This part concerns Zn2TeSe (P3m1). Using HSE06@PBE calculations in GPAW, I search for the shear strain between [11-20] and [1-100] at which its minimum direct gap is 1.22 eV, give or take 0.01 eV. The starting point was a set of structures relaxed earlier with PBE. Runs are possible only at 0, +1.5, +3 and +4.5 %, so the answer has to come from these settings.

My first calculation was at +3 %. The result is 1.12 eV. That is too low, but from one run I cannot yet say which way the setting should change. A second run at 0 % gives 1.22 eV. Since this is within the tolerance, no further runs were needed.